Which share of Cl replaced by Br brings the mean nearest-neighbour distance of SrCaCl4 (R-3m) to 2.9849 Å, within 0.0100 Å, can be answered with MACE-MPA-0 calculations in MACE 0.3.16, and that is what was done here. Runs are only possible at 0, 25, 50, 75 and 100 %, so the answer has to come from one of those settings.

The first run, at 25 %, gives 2.9600 Å.

This falls short of the target, but one point alone does not tell the direction, so the next run is at 0 %. It gives 2.9401 Å.

Drawing a straight line through the two most recent points puts the target near 56 %, so the next run is at 50 %, the closest setting available, and it yields 3.0219 Å.

Since 25 % and 50 % are neighbours and their results fall on either side of 2.9849 Å, there is no setting left between them to try. Neither is within the tolerance, so the best we can report is 25 % with 2.9600 Å, along with a linear estimate of about 35 % for where the target would be reached.